For TiTaO4 (Cmmm), the pressure is sought at which the mean nearest-neighbour distance equals 1.9893 Å, within 0.0020 Å. Calculations with PBEsol, carried out in GPAW 26.7.0, provide the answer. Only the settings 0, 2.5, 5, 7.5 and 10 GPa are accessible to calculation.

A first calculation at 0 GPa yields 1.9985 Å. The value obtained so far is too high. Since pressure usually brings the atoms closer together, the next run is made at 5 GPa, which gives 1.9802 Å. Drawing a straight line through the two most recent results, one expects the target at roughly 2.5 GPa. At 2.5 GPa, the nearest setting to this, the value is 1.9892 Å. This result agrees with the target of 1.9893 Å within the tolerance, and the search ends after three runs.